## Matching a target band gap among crystals of three elements

The search looked for a band gap of 1.24 eV, within 0.20 eV, among 8 crystals of three elements. Each candidate was calculated in turn in the unnamed plane-wave code at the HSE06 level. The crystal structures had been relaxed with r2SCAN before these calculations.

Each candidate's mean atomic mass had been known before the search and is given here.

<table>
<tr><th>candidate</th><th>structure</th><th>mean atomic mass (u)</th></tr>
<tr><td>TaNbP2</td><td>Pc</td><td>84.0</td></tr>
<tr><td>GaIn6P7</td><td>R3m</td><td>69.7</td></tr>
<tr><td>Rh2WO6</td><td>P4_2/mnm</td><td>54.0</td></tr>
<tr><td>Sr6SnO8</td><td>Fm-3m</td><td>51.5</td></tr>
<tr><td>NbGaF6</td><td>R-3</td><td>34.6</td></tr>
<tr><td>MgAl2O4</td><td>spinel</td><td>20.3</td></tr>
<tr><td>LaTiO3</td><td>Pnma</td><td>47.0</td></tr>
<tr><td>BaCuGe3</td><td>I4mm</td><td>83.8</td></tr>
</table>

The choice of candidates followed earlier results for crystals of three elements, in which a higher mean atomic mass mostly came with a smaller band gap. TaNbP2 was calculated first. Its band gap was 0.00 eV. Too low. The search moved to a lower mean atomic mass and chose GaIn6P7, at 69.7 u, which gave 1.27 eV. With this result the crystal sought was found, and no further candidates were calculated.